The objective was a transverse speed of sound of 2.98 km/s (tolerance 0.02 km/s) for LaP (rock salt), adjusted through the share of P replaced by As. Runs were done in Quantum ESPRESSO 7.5 with PBEsol. The available runs covered 0, 25, 50, 75 and 100 %, and nothing in between or beyond.

At 25 %, the initial run yielded 2.86 km/s.

The result fell short of the target, and a single run did not show which way to go. A second run at 50 % gave 2.76 km/s.

The last step went the wrong way, so the next run was at 0 %, on the other side. It gave 2.97 km/s.

The tolerance was met, and the search ended here.

The runs described above are listed below in the order in which they were carried out.

| share replaced (%) | transverse speed of sound (km/s) |
|---|---|
| 25 | 2.86 |
| 50 | 2.76 |
| 0 | 2.97 |